Out of 10 crystals that contain germanium, one is sought whose band gap equals 4.57 eV within 0.10 eV. The band gap is computed candidate by candidate with PBE0@PBE in GPAW. The geometries used here come from an earlier relaxation with PBE. The following table gives the known mean atomic mass of each candidate.

```
candidate,mean atomic mass (u)
GeO2 (P6_222),35
SiGe5 (I-4m2),65
Zr3GeO8 (Immm),40
Ge3SnO8 (P3m1),39
ZnCdGe2O6 (R3),42
SiGe3O8 (C2),31
Si2GeSnO8 (Pmmm),31
Zn2GeSnO6 (R3),42
ZnGeO2 (R-3m),43
Hf4SiGeSn2O16 (Pmmm),55
```

Earlier work on crystals that contain germanium links the mean atomic mass to the band gap inversely. Where the mean atomic mass is higher, the band gap mostly falls. This guides the selection.

GeO2 is calculated first. The result is 5.63 eV. Since the result is too high, a candidate with a higher mean atomic mass is chosen. ZnGeO2 has a mean atomic mass of 43 u and gives 2.08 eV. A linear estimate based on the two most recent results suggests a mean atomic mass of about 37 u. The nearest remaining crystal is Ge3SnO8, whose mean atomic mass is 39 u. It gives 4.57 eV. It meets the target of 4.57 eV within the tolerance. The search ends after three runs.